Volume per atom of BaTiO3 (Amm2) as a function of biaxial strain in the (001) plane

The volume per atom of BaTiO3 (Amm2) was to be brought to 12.947 Å³, within 0.030 Å³, by choice of the biaxial strain in the (001) plane. The runs used LDA in the unnamed code. The set of settings was fixed in advance at 0, +1.2, +2.4 and +3.6 %, so runs could be made at these values only.

The first run, at +2.4 %, gave 12.720 Å³. Because stretching a crystal usually gives it more volume and the value so far was too low, the setting +3.6 % was tried next. It gave 12.956 Å³. The value lay within the tolerance, which ended the search.